## Screening crystals of space group Cm that contain oxygen by minimum direct gap

The question was which of 8 crystals of space group Cm that contain oxygen has a minimum direct gap of 1.36 eV, within 0.09 eV. The minimum direct gap had to be calculated with WC in GPAW for one candidate at a time. For the structures themselves, I relied on an earlier relaxation with PBE. Below is the mean atomic mass of every candidate, which did not need to be calculated:

| candidate | mean atomic mass (u) |
|---|---|
| GeSn5O6 | 63.51 |
| CdSn5O6 | 66.83 |
| Sc3InO6 | 34.57 |
| LiZrTiBiO6 | 45.10 |
| HfIn2GeO7 | 53.89 |
| Sc2AlGaO6 | 28.26 |
| KZrTiBiO6 | 48.32 |
| NaZrTiBiO6 | 46.71 |

Among crystals of space group Cm that contain oxygen, a higher mean atomic mass has mostly gone together with a smaller minimum direct gap in earlier results, and this guided the search.

I began with KZrTiBiO6, whose minimum direct gap came out as 3.08 eV.

As the value was too high, I moved to CdSn5O6, whose mean atomic mass of 66.83 u is higher. It gave 1.30 eV.

That result identifies the crystal I was looking for, and no further candidates were examined.